The question here is at which shear strain between [110] and [001] the minimum direct gap of BeTe (zinc blende) reaches 4.408 eV, within 0.040 eV. Calculations with MGGAC in VASP answer it. For the crystal structures, a relaxation with another method, r2SCAN, was done first. Keep in mind that we can only run the calculations at 0, +2.25, +4.5 and +6.75 %, so the answer has to be one of those settings.

The first run, at +6.75 %, gives 3.921 eV. Starting at an extreme setting has a useful consequence here: the value was too low, so every remaining candidate lies on the same side. The next run used +4.5 % and returned 4.175 eV. A linear estimate from the last two runs suggests +2.4 %. I ran the nearest available setting, +2.25 %, and got 4.414 eV. That is within the tolerance, so the search stops here.